### Finding the share of Se replaced by S that gives CdSe (zinc blende) the right longitudinal speed of sound

This search looks for the share of Se replaced by S that brings the longitudinal speed of sound of CdSe (zinc blende) to 3.569 km/s, to within 0.030 km/s, using PET-OMAD-S+D3(BJ) in UPET. Runs are available at 0, 25, 50, 75 and 100 % and at no other settings.

The search begins at 100 %, where the result is 4.141 km/s. The search began at the edge of the range, where the result turned out too high. That narrowed the options to settings on one side only, and the following run, with 75 %, gives 3.968 km/s. On a linear estimate, the target lies at about 17 %. The nearest setting that can be used is 25 %, and it gives 3.667 km/s. Fitting a straight line to the last two points puts the target near 9 %. At 0 %, the nearest setting available, the result is 3.574 km/s. With that, the target of 3.569 km/s is met within the tolerance, and four runs turned out to be enough.